**Screening of crystals that contain selenium for a target minimum direct gap**

We sought, among 14 crystals that contain selenium, a crystal with a minimum direct gap of 2.0 eV, within 0.1 eV. The minimum direct gap was calculated for one candidate at a time with GLLB-SC in GPAW 26.7.0. The crystal structures had previously been relaxed with rVV10. The following table gives the known mean atomic mass for every candidate.

| candidate | structure | mean atomic mass (u) |
|---|---|---|
| Sc2Ge2Se5 | P-3m1 | 70 |
| WTeSe | P-3m1 | 130 |
| SnSe | Pnma | 99 |
| W4Te7Se | Pm | 142 |
| GeBi2Sb2Se7 | P3m1 | 107 |
| WSe2 | P6_3/mmc | 114 |
| WMoSe4 | P-6m2 | 99 |
| GeSnSeS | Pm | 76 |
| Ge2SeS | P2_1/m | 64 |
| Ge3SnTeSe3 | Pm | 88 |
| Ge2SeS | Pmn2_1 | 64 |
| Sn3Pb3Te3SeS2 | Cm | 125 |
| MoSe2 | P6_3/mmc | 85 |
| GeSnBi4Se8 | C2/m | 119 |

Previous results for crystals that contain selenium show a general tendency for the minimum direct gap to be smaller when the mean atomic mass is higher, and candidates were chosen with this in mind.

Starting with Sn3Pb3Te3SeS2, the calculated minimum direct gap is 0.8 eV.

This is too low, so a crystal with a lower mean atomic mass was chosen next: Ge2SeS (P2_1/m), with a mean atomic mass of 64 u. It gives 2.1 eV.

This crystal meets the requirement, and no further candidates were examined.